Which of 13 point defects in crystals that contain nitrogen attains a defect formation energy of 3.083 eV, within a tolerance of 0.100 eV? Candidates are calculated in turn, at the PET-OMAD-S level in UPET.

For each candidate the outward shift of the neighbours has been computed before, and the results are set out here.

```
candidate	crystal structure	defect	mean outward shift of neighbours (Å)
Ti2TaWN2	P4mm	W-on-Ti antisite (site 1 of 2), cell of 24 atoms	0.01
ZrTi2N3	P-3m1	N vacancy (next to 6 Ti), cell of 23 atoms	0.08
Si2GeN4	Imma	Si vacancy (6-fold site), cell of 27 atoms	0.37
TiTa2Nb2N5	I4/mmm	N vacancy (next to 2 Ta and 4 Ti), cell of 49 atoms	-0.01
NbN	NiAs type	N vacancy, cell of 35 atoms	-0.02
HfTi3C2N2	Pmmm	N vacancy (next to 2 Hf and 4 Ti), cell of 31 atoms	0.07
Al3GaPN3	P3m1	N vacancy (next to 1 Al and 3 Ga), cell of 31 atoms	-0.10
HfTi2N3	P-3m1	Ti vacancy (site 3 of 3), cell of 47 atoms	0.07
ZrHfTiN3	P3m1	Zr vacancy, cell of 23 atoms	0.05
Al2GaN3	Cmc2_1	Al-on-Ga antisite, cell of 48 atoms	-0.05
AlInSbN	P3m1	Al-on-Sb antisite, cell of 36 atoms	-0.08
Ga2PN	P3m1	Ga-on-P antisite, cell of 36 atoms	0.08
Ta2VN3	P3	V vacancy (3-fold site), cell of 35 atoms	0.07
```

For point defects in crystals that contain nitrogen, previous results indicate that the defect formation energy tends to be higher when the outward shift of the neighbours is larger. This tendency informs which candidate is tried.

1. Starting with the V vacancy in Ta2VN3, one obtains a defect formation energy of 3.970 eV.
2. To lower the result, a candidate with a smaller outward shift of the neighbours is needed, and the Zr vacancy in ZrHfTiN3 (0.05 Å) is calculated next, giving 3.145 eV.

This is the crystal that was sought, and the search ends after two runs.